### Finding, among crystals that contain sulfur, a crystal that meets a required isotopically pure lattice thermal conductivity at 300 K

Among 10 crystals that contain sulfur, we look for one whose isotopically pure lattice thermal conductivity at 300 K comes to 15.4 W/(m K) within 0.3 W/(m K), calculating the isotopically pure lattice thermal conductivity at 300 K with PET-MAD-S 1.6 in UPET 0.3.1 for one candidate after another.

Previous calculations have already established the transverse speed of sound of the candidates, and these values are listed here.

```
candidate,transverse speed of sound (km/s)
Sr3CaS4 (Pm-3m),3.28
ZnHgS2 (P3m1),1.83
Mg2Zn3SeS4 (I-4m2),2.76
Cd3SeS2 (I-4m2),1.71
CdHgSeS (Pmm2),1.47
Zn5Cd2S7 (R3m),2.45
Zn4Te2SeS (P3m1),2.29
Al2HgS4 (I-4),2.44
ZnHgSeS (R3m),1.78
Zn3Hg3Se2S4 (P3m1),1.78
```

Earlier results for crystals that contain sulfur show that those with a higher transverse speed of sound mostly have a higher isotopically pure lattice thermal conductivity at 300 K as well, and this guides the choice among the candidates. Taking Zn4Te2SeS as the first candidate, we obtain an isotopically pure lattice thermal conductivity at 300 K of 9.7 W/(m K). Being too low, this points towards a higher transverse speed of sound. The candidate Mg2Zn3SeS4, with a transverse speed of sound of 2.76 km/s, gives 15.3 W/(m K). This meets the target 15.4 W/(m K) within the tolerance, and the search among the crystals concludes after two runs.